At which pressure does the mean nearest-neighbour distance of NbN (WC type) reach 2.2296 Å, within 0.0010 Å? We answer this with calculations using PBE in VASP. For this question, the runs are limited to 0, 2.5, 5 and 10 GPa. Other settings cannot be computed here.

The first run, at 0 GPa, gives 2.2349 Å.

The value so far is too high. Since pressure usually brings the atoms closer together, the next run uses 2.5 GPa, and it gives 2.2292 Å.

Good, that lies within the tolerance of the target value. The search ends here.

An interpolation between the runs puts the exact value of 2.2296 Å at about 2.32 GPa.